## Target mean nearest-neighbour distance for TiVGe2 (Pmmm) and the pressure that yields it

Search for TiVGe2 (Pmmm): at what pressure is the mean nearest-neighbour distance equal to 2.5400 Å, within 0.0010 Å? Each run is a PBEsol calculation in GPAW. Runs are available only at 0, 1.5, 3, 4.5 and 6 GPa.

Run 1 at 0 GPa gives 2.5643 Å. The value so far is too high. Since pressure usually brings the atoms closer together, the next setting is 3 GPa. It gives 2.5518 Å.

The last two runs, joined by a straight line, point to about 5.8 GPa. The closest available setting is 6 GPa, which gives 2.5402 Å. This meets the target of 2.5400 Å. No further runs.